Screening crystals that contain iron by maximum instantaneous d-shell moment

Which of 14 crystals that contain iron has a maximum instantaneous d-shell moment of 2.721 μB, within 0.100 μB? We calculate the maximum instantaneous d-shell moment for one candidate at a time with PBEsol+DMFT in w2dynamics. All structures used here had first been relaxed with r2SCAN. The DMFT results are for the paramagnetic state at 600 K. Before starting, we gather the maximum lasting d-shell moments of the candidates from earlier calculations, as shown in the table below.

```
candidate      structure  max. lasting moment of a d shell (μB)
BiFeO3               R3c                                  4.685
SrLaFe2O5         P4/mmm                                  4.288
FeO            rock salt                                  3.846
ZrFe2PbO6            R32                                  4.672
ZrFeCo              Imma                                  1.074
InFe6Pb5            Imm2                                  2.044
CaFePF            P4/nmm                                  0.273
Ba2Fe2Se2Br2O     I4/mmm                                  3.863
Ba2Fe2H2Se2O      I4/mmm                                  3.816
Ba2Fe2Se2Cl2O     I4/mmm                                  3.851
Ba2NbFeO6          Fm-3m                                  4.702
Fe2NiSn            F-43m                                  2.524
FeNi              P4/mmm                                  2.243
Ba2TaFeO6          Fm-3m                                  4.717
```

To choose the next candidate, we rely on a trend seen in earlier results for crystals that contain iron: a larger maximum lasting d-shell moment mostly comes with a larger maximum instantaneous d-shell moment.

1. The first candidate is Ba2TaFeO6, and its maximum instantaneous d-shell moment comes out as 4.743 μB.
2. To bring the result down, we choose InFe6Pb5, whose maximum lasting d-shell moment is smaller at 2.044 μB. The calculation gives 2.453 μB.
3. From the last two results, a straight line reaches the target at a maximum lasting d-shell moment of about 2.357 μB. We take FeNi (2.243 μB), the nearest remaining candidate, and get 2.589 μB.
4. The value is too low. Fe2NiSn has a larger maximum lasting d-shell moment, namely 2.524 μB, so it comes next, giving 2.724 μB.

The value agrees with the target within the tolerance, and the search is complete after four runs.